The question here is at which share of Pt replaced by Au the density of Pt (fcc) reaches 20.690 g/cm³, within 0.100 g/cm³. We answer it with PBEsol calculations in VASP 6.6.1. The available settings are 0, 25, 50, 75 and 100 %, and no others can be run.

Our first run is at 75 %, with a result of 19.815 g/cm³. That falls short of the target. To see which way to go we need a second run, at 100 %, and it gives 19.243 g/cm³. Since that went the wrong way, the next run is at 50 %, on the opposite side. It gives 20.415 g/cm³. Going further in the same direction, the run at 25 % gives 20.992 g/cm³. This search finishes without a setting inside the tolerance. The closest result is 20.415 g/cm³, from 50 %. The target of 20.690 g/cm³ falls between the results of the neighbouring settings 25 % and 50 %, and a straight-line estimate places it near 38 %.